Which of 13 crystals of space group Pmmn has a density of 1.701 g/cm³, within 0.100 g/cm³? The density is calculated with PBE in VASP, one candidate at a time.

The table lists the known mean atomic mass of every candidate.

<table>
<tr><th>candidate</th><th>mean atomic mass (u)</th></tr>
<tr><td>CdS</td><td>72</td></tr>
<tr><td>TaAs3</td><td>101</td></tr>
<tr><td>KNaHCl</td><td>25</td></tr>
<tr><td>Ti2NiSi3</td><td>40</td></tr>
<tr><td>InH</td><td>58</td></tr>
<tr><td>CdF3</td><td>42</td></tr>
<tr><td>SrScS2</td><td>49</td></tr>
<tr><td>LaBe2</td><td>52</td></tr>
<tr><td>BAs</td><td>43</td></tr>
<tr><td>TiNCl</td><td>32</td></tr>
<tr><td>ZnPb2N2</td><td>102</td></tr>
<tr><td>Si</td><td>28</td></tr>
<tr><td>SnO</td><td>67</td></tr>
</table>

The choice is guided by earlier results for crystals of space group Pmmn: where the mean atomic mass is higher, the density is mostly higher as well. First comes CdF3, which gives 4.474 g/cm³. This is more than the target, which points toward a lower mean atomic mass. KNaHCl, with 25 u, gives 1.693 g/cm³. Being close enough to 1.701 g/cm³, this crystal ends the search.